The density of Cd2HgSeS2 (P3m1) depends on the biaxial strain in the (0001) plane. We seek the setting that gives 5.621 g/cm³, within 0.008 g/cm³, using calculations with PBE in GPAW. The search is restricted to the settings at which runs can be performed, namely -0.8, 0, +0.8 and +1.6 %.

The calculation at 0 %, our starting point, gives 5.731 g/cm³.

As the value found so far is too high and stretching a crystal usually lowers its density, the search continues with +1.6 %. The result at this setting is 5.625 g/cm³. This agrees with the target within the tolerance, and the search concludes.